# Finding the pressure that gives Y2GaInO6 (P-6m2) its wanted volume per atom

Calculations with PBEsol in VASP tell us at which pressure the volume per atom of Y2GaInO6 (P-6m2) equals 12.377 Å³ within 0.050 Å³. Only the settings 0, 4, 8, 12 and 16 GPa are available for a run, and the search stays within them.

A first run at 0 GPa returns 13.178 Å³. At this point the value is too high. The next run uses 8 GPa, because pressure lowers the volume per atom, and it gives 12.602 Å³. A straight line through the last two runs reaches the target at about 11.1 GPa. The nearest available setting is 12 GPa, and it gives 12.358 Å³. This lies within the tolerance, so the search stops after three runs.